## A target substitution energy among point defects in crystals that contain zirconium

This exercise looks for a substitution energy of 4.16 eV, within 0.30 eV, among 14 point defects in crystals that contain zirconium. Candidates are run one after the other with MACE-MPA-0 in MACE 0.3.16. Known values of the change in volume per atom from earlier calculations are given for all candidates in the table below.

| candidate | crystal structure | defect | change in volume (%) |
|---|---|---|---|
| Zr4Pt3RuSi4 | Pm | As-doped, cell of 24 atoms | 0.4 |
| ZrGeO4 | I4_1/a | Bi-doped, cell of 24 atoms | 5.4 |
| Zr2HfSnS2O6 | Fmm2 | Cu-doped, cell of 24 atoms | 5.2 |
| SrZrO3 | Pnma | Ta-doped, cell of 40 atoms | -0.9 |
| ZrHf2Ti2N5 | R3m | Sn-doped, cell of 40 atoms | 0.6 |
| Zr2Rh2BiSb | R3m | Sn-doped, cell of 24 atoms | -0.5 |
| Ba2ZrSnO6 | Fm-3m | N-doped, cell of 40 atoms | 0.2 |
| ZrTiN2 | R-3m | Mo-doped, cell of 28 atoms | 0.3 |
| ZrHf2TiSi4 | Pm | As-doped, cell of 32 atoms | 0.4 |
| ZrTi2VC4 | Pmmm | Mn-doped, cell of 32 atoms | -0.5 |
| MgZrInC | P-6m2 | O-doped, cell of 32 atoms | -1.4 |
| Zr2CN | P4/mmm | B-doped, cell of 32 atoms | 1.5 |
| Zr2HfTiN4 | P2/m | Pb-doped, cell of 32 atoms | 2.2 |
| Zr2HfTiO8 | I-42m | S-doped, cell of 24 atoms | 7.4 |

Within point defects in crystals that contain zirconium, earlier results show that the substitution energy is mostly higher when the change in volume per atom is larger. Candidates are chosen with this in mind. We start with Bi-doped ZrGeO4 and obtain a substitution energy of 3.14 eV. The result falls short of the target. We pick a crystal with a larger change in volume per atom, S-doped Zr2HfTiO8 at 7.4 %, and obtain 3.97 eV. The result matches the target of 4.16 eV, so this is the crystal sought. The search ends after two runs.